A crystal with a band gap of 0.9 eV (tolerance 0.2 eV) is sought among 14 crystals that contain silicon. Each candidate is calculated in turn, using HSE06 in VASP. The crystal structures had been relaxed beforehand with PBE.

Candidates and their mean atomic masses, known in advance:

| candidate | structure | mean atomic mass (u) |
|---|---|---|
| ZrPtSi | half-Heusler | 105 |
| Si7Sn5 | P3m1 | 66 |
| SiGe3 | P-3m1 | 61 |
| Si7Ge | P-43m | 34 |
| Si3Ge9Sn4 | Cm | 76 |
| TiSiO4 | P321 | 23 |
| Zr3Si5C8 | P3m1 | 32 |
| SnSiO4 | P-3m1 | 35 |
| SiGeSnO6 | P2 | 35 |
| SiPb3O | Pm-3m | 133 |
| Mg2Si | antifluorite | 26 |
| YAlSi2O7 | C2/m | 26 |
| SiGe5P8 | Pm | 46 |
| Si3SnO8 | C2/m | 28 |

Earlier results for crystals that contain silicon show that those with a higher mean atomic mass mostly have a smaller band gap. This trend, which holds for crystals that contain silicon, was used to guide the choice.

The search begins with Zr3Si5C8, which gives 1.5 eV. Above target, hence a candidate with a higher mean atomic mass: SnSiO4 (mean atomic mass 35 u) gives 3.3 eV. SnSiO4 does not follow the rule of thumb: its result moved away from the target. Factors besides the mean atomic mass matter. Search continued. Since the result is too high, Si7Sn5 follows, its mean atomic mass being higher at 66 u. It gives 0.4 eV. Linear estimate: mean atomic mass about 61 u. The closest remaining candidate is SiGe3, at 61 u. Result: 0.8 eV. With this result the search ends, since this crystal is the one being looked for.